# Pressure needed for a chosen band gap in Si11Ge3 (Imm2)

We looked for the pressure at which the band gap of Si11Ge3 (Imm2) comes to 0.306 eV, allowing a tolerance of 0.005 eV. Each run used PBEsol in VASP. Calculations are available only at the following settings: 0, 1.5, 3 and 6 GPa.

The search begins at 0 GPa, which gives 0.365 eV. The first run sat at one end of the available settings and its value came out too high. That leaves only the settings on one side, so the next run uses 3 GPa, which gives 0.309 eV. This is within the tolerance of the target, so the search stops here after two runs.